Finding the strain along [110] under uniaxial stress at which TiAl3 (I4/mmm) reaches a target phonon-limited resistivity at 300 K

For TiAl3 (I4/mmm), the strain along [110] under uniaxial stress is sought at which the phonon-limited resistivity at 300 K equals 9.55 μΩ cm to within 0.10 μΩ cm. The runs use PBEsol in the unnamed code. Calculations can be done at -2, -1, 0, +1 and +2 % and at no other setting.

The first value, obtained at 0 %, is 9.97 μΩ cm. Too high as it stands, the result leaves the direction open, so a second run is made at +1 %, giving 10.54 μΩ cm.

A straight line through the last two runs reaches the target at about −0.7 %. The nearest setting available is −1 %, which gives 9.49 μΩ cm. This is within the tolerance, and the search ends.

For reference, the runs are listed below in the sequence in which they were performed.

```
strain (%)  resistivity from phonons at 300 K (μΩ cm)
0                                                9.97
1                                               10.54
−1                                               9.49
```